Selecting from crystals of space group Pmn2_1 by band gap

Calculations with PBE+D3(BJ) in Quantum ESPRESSO 7.5 are used to find which of 10 crystals of space group Pmn2_1 has a band gap of 0.308 eV to within 0.060 eV, treating one candidate at a time. The following table gives, for each candidate, the formation energy taken from earlier calculations.

| candidate | formation energy (eV/atom) |
|---|---|
| In2PBr | -0.3261 |
| Sn2BrN | -0.2651 |
| Al2PCl | -0.5801 |
| HgSO4 | -1.0622 |
| In2NCl | -0.1811 |
| Bi2S2ICl | -0.7151 |
| Sb2TeSI2 | -0.4430 |
| Sb2S2IBr | -0.5839 |
| CuSbBr2F2 | -1.1510 |
| LiSbBr2F2 | -1.7873 |

For crystals of space group Pmn2_1, the band gap is mostly smaller where the formation energy is higher, according to earlier results. This relation informs the selection. The first candidate is Sb2TeSI2, with a calculated band gap of 0.958 eV. As the value is too high, a candidate with a higher formation energy is selected, namely Sn2BrN, with -0.2651 eV/atom. Its result is 0.276 eV. The result matches the target of 0.308 eV within the tolerance, so this crystal is the one sought, found after two runs.